Question: which of 12 crystals of space group R3m has a minimum optical phonon frequency of 29.88 cm⁻¹, within 2.00 cm⁻¹? The minimum optical phonon frequency is calculated with PET-OMat-S in UPET, one candidate at a time.

The bulk modulus of every candidate is known from earlier calculations and listed below.

```
candidate    bulk modulus (GPa)
Ti2Al2Cu                  98.63
YGaIn3N5                 119.77
Al4GaP5                   80.71
Si7Sn3                    63.21
CuAgBr2                   33.79
Ga5As2P3                  68.27
Al2B3As5                  90.95
FeNi2Pt                  194.77
YScAl2N4                 195.34
CdPb4Te4Se                36.92
Al4Ga3As2N5               61.18
Al2Co2Cu3                133.12
```

The choice is guided by earlier results for crystals of space group R3m: a higher bulk modulus has mostly come with a higher minimum optical phonon frequency. The search starts with Al4GaP5, which gives 65.21 cm⁻¹. This is too high. The next candidate should have a lower bulk modulus. CuAgBr2, at 33.79 GPa, gives 24.27 cm⁻¹. From the last two results, a straight line points to a bulk modulus near 40.22 GPa. CdPb4Te4Se is nearest among those left, with 36.92 GPa, and gives 17.39 cm⁻¹. CdPb4Te4Se breaks the rule of thumb and moves away from the target. Since bulk modulus is not all that counts, the search goes on. To go up, the next choice is Al4Ga3As2N5, whose bulk modulus of 61.18 GPa is higher. It gives 28.99 cm⁻¹. This crystal is the one the search was looking for.